Search among 8 films with (110) faces for a surface energy of 0.69 J/m² within 0.01 J/m², calculating one candidate at a time with CHGNet 0.3.0+D3(BJ) in the chgnet package.

The table gives the mean nearest-neighbour distance of each candidate, taken from earlier calculations.

| candidate | crystal structure | film | mean nearest-neighbour distance (Å) |
|---|---|---|---|
| MgSiAs2(110) | I-42d | 8.4 Å | 2.3807 |
| AlSb(110) | zinc blende | 10.9 Å | 2.6268 |
| ZnSe(110) | zinc blende | 4.0 Å | 2.3940 |
| GaP(110) | zinc blende | 9.6 Å | 2.3357 |
| BeSe(110) | zinc blende | 9.0 Å | 2.1494 |
| TaBiO4(110) | I4_1/amd | 10.6 Å | 1.9325 |
| LiAgTe(110) | half-Heusler | 6.9 Å | 2.7525 |
| Sc2Si2O7(110) | C2/m | 5.0 Å | 1.7097 |

Earlier results for films with (110) faces show that those with a larger mean nearest-neighbour distance mostly have a lower surface energy. This guides the choice. Start with TaBiO4(110). Its surface energy is 0.76 J/m². This is too high, so a crystal with a larger mean nearest-neighbour distance is taken next: BeSe(110), whose mean nearest-neighbour distance is 2.1494 Å. It gives 0.72 J/m². Linear estimate from the last two results: mean nearest-neighbour distance about 2.3121 Å. Closest remaining is GaP(110), at 2.3357 Å, giving 0.69 J/m². This crystal lies within tolerance of the target, and the search is complete.